This section determines the biaxial strain in the (0001) plane for which GaS (R-3m) attains an effective electron mass of 0.36 mₑ, to within 0.06 mₑ, using PBE+D3(BJ) calculations in GPAW 26.7.0. The calculations are possible at the settings -2.4, -1.2, 0, +1.2 and +2.4 % and at no others.

As a starting point, a run at -1.2 % yields 0.50 mₑ. With the value above the target and only one run available, it is not clear in which direction to proceed, so the setting is tried at 0 % as well. This gives 0.19 mₑ. The closest result is that of -1.2 %, with 0.50 mₑ. It belongs to one of the two neighbouring settings -1.2 % and 0 %, whose results enclose the target of 0.36 mₑ without either falling within the tolerance. A straight line between them reaches the target at about -0.7 %.